The aim is to find the number of layers at which the band gap of HfSeS (P-3m1) reaches 0.73 eV, to within 0.01 eV. Calculations with PBE+D3(BJ) in the unnamed code are used for this. No settings other than 1, 2, 3 and 4 layers are available for calculation.

The first run, at 3 layers, gives 0.61 eV. Too low, but a single run cannot show which way to go. A second run at 4 layers gives 0.59 eV. The last step increased the distance from the target. A run at 2 layers, on the other side, gives 0.64 eV. The last step helped but did not reach the target. The next run, at 1 layer, gives 0.73 eV. The result is close enough to the target, and no further runs are needed.